### Searching among films that contain indium for a target ionisation energy

Which of these 12 films that contain indium has an ionisation energy of 6.7 eV, within 0.1 eV? We calculate the ionisation energy with PBE in VASP, one candidate at a time. The structures used here had already been relaxed with another method, PBEsol. Before starting, it helps to look at what is already known. The band gap of each candidate has been calculated before and is given below.

| candidate | crystal structure | film | band gap (eV) |
|---|---|---|---|
| InN(11-20) | wurtzite | 5.3 Å | 0.42 |
| Al5Ga3In2N10(11-20) | – | 8 Å, In at the surface | 1.37 |
| GaInO3(100) | C2/m | 6.4 Å | 2.03 |
| InCuSeS(11-20) | P3m1 | 4.0 Å | 1.08 |
| Sc2InN3(001) | Immm | 19.2 Å | 0.45 |
| AlIn2As3(11-20) | P3m1 | 6.3 Å | 0.42 |
| InAgS2(110) | I-42d | 8.2 Å | 1.27 |
| In2Te5(100) | I4/m | 12.0 Å | 1.01 |
| Al2GaInN4(100) | I-4 | 4.6 Å | 0.86 |
| GaInS3(11-20) | R3c | 12.7 Å | 1.47 |
| InBAsP(11-20) | P3m1 | 7.4 Å | 0.74 |
| Sc3In2N5(110) | C2/m | 9.1 Å | 0.74 |

For films that contain indium, earlier results give a useful rule: the band gap and the ionisation energy mostly rise together, so a larger band gap points to a higher ionisation energy. We let this guide the search.

The first candidate is InCuSeS(11-20), and its ionisation energy comes out as 5.1 eV. The result is below the target, so the next candidate should have a larger band gap. We take GaInO3(100), whose band gap is 2.03 eV, and get 6.7 eV. So this crystal fits the target within the tolerance, and we stop here.